The aim is to find the biaxial strain in the (0001) plane at which the volume per atom of VW2N3 (R32) reaches 9.97 Å³, within 0.03 Å³. Calculations with PET-OMat-S in UPET answer this. The calculations are available only at the following settings: -2.4, -1.2, 0, +1.2 and +2.4 %.

The first run, at 0 %, gives 9.82 Å³.

It is known that stretching a crystal usually gives it more volume. With the current value too low, this fixes the side on which the next setting lies. The run at +2.4 % gave 10.15 Å³.

Following a straight line through the two latest results, the target should lie near +1.1 %. The run is made at +1.2 % and yields 9.98 Å³.

With this result, the target of 9.97 Å³ is met within the tolerance. The search is complete.